I have 14 crystals of space group P2_1/c to choose from, and I want one with a bulk modulus of 200.5 GPa within 6.0 GPa. I compute the bulk modulus for one candidate at a time, with MACE-MPA-0 in MACE 0.3.16.

Earlier calculations already provide the volume per atom of each candidate. I list these values here.

| candidate | volume per atom (Å³) |
|---|---|
| BaLa2ZrO6 | 17.5 |
| ZnNiS4 | 16.4 |
| La2ScGaO6 | 12.8 |
| HfVO4 | 11.6 |
| Sn2Sb2O7 | 20.1 |
| Ca2GeO4 | 14.9 |
| LuScAl2O6 | 11.2 |
| La2ScInO6 | 14.0 |
| Y2Si2O7 | 13.3 |
| YScAl2O6 | 11.5 |
| ScNbO4 | 11.3 |
| HfTaO4 | 12.3 |
| La2YScO6 | 14.5 |
| HfNbO4 | 12.5 |

For crystals of space group P2_1/c, the bulk modulus is mostly lower where the volume per atom is larger, according to earlier results. This guided my choice.

I started with BaLa2ZrO6. Its bulk modulus comes out as 86.6 GPa.

The value is too low. So the next pick is HfTaO4, whose volume per atom is smaller, at 12.3 Å³. It gives 216.1 GPa.

Drawing a straight line through the two latest results suggests a volume per atom of roughly 12.9 Å³. The closest remaining crystal is La2ScGaO6, at 12.8 Å³, which yields 158.9 GPa.

The value is below the target. I therefore chose HfNbO4, with its smaller volume per atom of 12.5 Å³, and got 206.4 GPa.

This crystal is the one that matches the target of 200.5 GPa, so the search is complete.